# Picking from crystals of space group P-4m2 the crystal closest to a target elastic constant C44

Target: an elastic constant C44 of 23 GPa, give or take 5 GPa. Candidates: 15 crystals of space group P-4m2. Method: PBE in GPAW, one crystal per run. The table lists the mean nearest-neighbour distance of every candidate, taken from earlier calculations.

| candidate | mean nearest-neighbour distance (Å) |
|---|---|
| B2PN | 1.7404 |
| CdHgS2 | 2.5723 |
| B2SbAs | 2.1572 |
| YGaN2 | 2.1014 |
| AlInP2 | 2.4423 |
| LiInTe2 | 2.7766 |
| Si3C | 2.0721 |
| AlGaIn2As4 | 2.5470 |
| TaSiC2 | 1.9799 |
| AlGaIn2Sb4 | 2.7463 |
| ScZnInC2 | 2.2686 |
| Si3Ge | 2.3898 |
| Ge3Sn | 2.5663 |
| HgCdSe2 | 2.6891 |
| SnC3 | 1.8088 |

Among crystals of space group P-4m2, a larger mean nearest-neighbour distance has mostly gone with a lower elastic constant C44 in earlier results, so the search uses that.

SnC3 first. Its elastic constant C44 is 127 GPa. Since that is too high, we pick a crystal with a larger mean nearest-neighbour distance, namely Si3Ge at 2.3898 Å. It gives 70 GPa. Above target. Next is HgCdSe2, with a larger mean nearest-neighbour distance of 2.6891 Å. Result: 21 GPa. That settles it. This crystal is the one looked for.